**Locating the pressure at which Cu3Ag3SnSb (Pmm2) attains a given mean nearest-neighbour distance**

Calculations with PET-OMat-S in UPET are used to locate the pressure at which the mean nearest-neighbour distance of Cu3Ag3SnSb (Pmm2) reaches 2.7168 Å to within 0.0030 Å. Runs are limited to 0, 4, 8 and 16 GPa, and no intermediate settings are available.

We begin at 0 GPa, which gives 2.7797 Å. So far the value is too high. It is known that pressure usually brings the atoms closer together. The search therefore moves to 8 GPa, which gives 2.7482 Å.

From the last two runs, a linear estimate puts the target at roughly 16.0 GPa. The run at 16 GPa, the nearest available setting, gives 2.7175 Å. The target value is thus reached within the tolerance, and the search ends at this point.